## Among crystals of two elements, a crystal with the wanted Debye temperature

Which of 15 crystals of two elements has a Debye temperature of 209 K, within 8 K? The Debye temperature is calculated with EAM in LAMMPS 22 Jul 2025, one candidate at a time.

Earlier calculations provide the volume per atom for every candidate, as listed in the table.

```
candidate   structure  volume per atom (Å³)
Al7Ni            C2/m                 15.21
TaMo2          P4/mmm                 16.31
CuAg          WC type                 14.92
MgAg3      Cu3Au type                 18.17
FeAu3      Cu3Au type                 15.51
Ta5W3            P2/m                 17.11
TaFe3           Fm-3m                 12.08
AlAg7           Fm-3m                 16.96
Ni2Cu5           C2/m                 11.69
Ni6Pt            R-3m                 11.43
Ta3W            Fm-3m                 17.34
FePt3      Cu3Au type                 13.92
TiPt3      Cu3Au type                 15.49
FeMo3            R-3m                 14.67
Fe3Au      Cu3Au type                 12.93
```

Since earlier results for crystals of two elements show that those with a larger volume per atom mostly have a lower Debye temperature, the volume per atom of each candidate offered a guide to where its Debye temperature would lie.

1. The first candidate is AlAg7, and its Debye temperature comes out as 232 K.
2. This is too high, so a crystal with a larger volume per atom is next: Ta3W, whose volume per atom is 17.34 Å³. It gives 281 K.
3. Against the rule of thumb, Ta3W took the result further from the target. The volume per atom is therefore not all that matters, and the search proceeds. With the value too high, a candidate with a larger volume per atom follows. MgAg3, whose volume per atom is 18.17 Å³, gives 208 K.

The target of 209 K is met by MgAg3, with 208 K, after three runs.